Calculations with r2SCAN+D3(BJ) in VASP 6.6.1 are used to find the pressure at which the mean nearest-neighbour distance of NbPtTe4 (P2/m) comes to 2.7050 Å, to within 0.0010 Å. Calculations are available only at 0, 1.5, 3 and 4.5 GPa.

The search begins at 3 GPa, where the result is 2.7120 Å.

So far the result is too high. It is known that pressure usually brings the atoms closer together. The search therefore moves to 4.5 GPa, and the result there is 2.7047 Å.

The result meets the target of 2.7050 Å within the tolerance, so the search stops after two runs.

Interpolated between the calculated points, exactly 2.7050 Å would be attained at about 4.44 GPa.